### Which of the crystals that contain cadmium reaches a target formation energy

Candidates from a set of 12 crystals that contain cadmium are calculated one at a time with PBEsol in SIESTA, until one shows a formation energy of −0.5530 eV/atom within 0.0800 eV/atom. The following table gives the mean nearest-neighbour distance of each candidate as obtained in earlier calculations.

```
candidate    structure  mean nearest-neighbour distance (Å)
Cd12Te2Se9S         Cm                                2.641
Mg3Cd5Si4        P-43m                                2.744
Sr2CdFeO4       I4/mmm                                2.118
Zn3CdO4            R3m                                1.986
ZnCdSiO4        Pmc2_1                                1.910
Zn5CdSe2S4          Cm                                2.374
CdPb           WC type                                3.290
SrCdSi3           I4mm                                2.680
Cd2AsCl            R3m                                2.607
Zn4CdSe4S         Imm2                                2.427
GaCd2AuO4         Aem2                                2.007
Cd2Hg3Se2S3        R3m                                2.584
```

The choice follows a trend from earlier results for crystals that contain cadmium: those with a larger mean nearest-neighbour distance mostly show a higher formation energy.

The search begins with Zn3CdO4, which yields −1.3958 eV/atom.

The value falls short of the target, and we choose Zn4CdSe4S, whose mean nearest-neighbour distance is larger at 2.427 Å. It gives −0.6173 eV/atom.

This crystal is the one sought, and the search ends.